**Exercise: setting the formation energy of YAlNi (P-62m) by changing the share of Ni replaced by Pd**

At which share of Ni replaced by Pd does the formation energy of YAlNi (P-62m) reach -0.70 eV/atom, within 0.01 eV/atom? We answer this with MACE-MPA-0 calculations in MACE. The settings you can choose from are 0, 33.3, 66.7 and 100 %, and nothing in between can be run.

We start at 0 % and get -0.61 eV/atom. With 66.7 %, the next run gives -0.78 eV/atom. This is the only direction left, because the first run used the last setting at one end of the range and its value was too high.

Drawing a straight line through the last two results, we expect the target at about 35 %. We run at the closest available setting, 33.3 %, and get -0.70 eV/atom. The result is within the tolerance, and the search is finished after three runs.